Task: find the pressure at which the minimum direct gap of Mg3Zn2CdO6 (P3m1) reaches 1.55 eV, within 0.01 eV. Calculations with PBEsol in VASP answer this. Runs are possible only at 0, 2.5, 5 and 7.5 GPa.

At 2.5 GPa, the first result is 1.60 eV. The value exceeds the target. To find the direction, a second run is made at 7.5 GPa. Result: 1.70 eV. Drawing a straight line through the last two results puts the target at about 0.0 GPa. The run at 0 GPa, the nearest setting, gives 1.55 eV. Close enough to 1.55 eV. The search stops after three runs.